At which pressure does the band gap of Li4MgGeO4 (C2/m) come to 0.55 eV, within 0.02 eV? This is found out here by a series of calculations with PBEsol, carried out in SIESTA 5.4.2. It should be kept in mind that runs are possible at 0, 2.5, 5 and 7.5 GPa and at no other settings.

The search is started at 2.5 GPa, where 0.34 eV is obtained. The result is too low, but with only one run it is not known which way the setting should be changed. A second run is therefore made at 5 GPa, and 0.45 eV is obtained. A straight line through the last two runs reaches the target at about 7.3 GPa. The nearest setting available is 7.5 GPa, where 0.55 eV is obtained. This is within the tolerance, so the search is complete.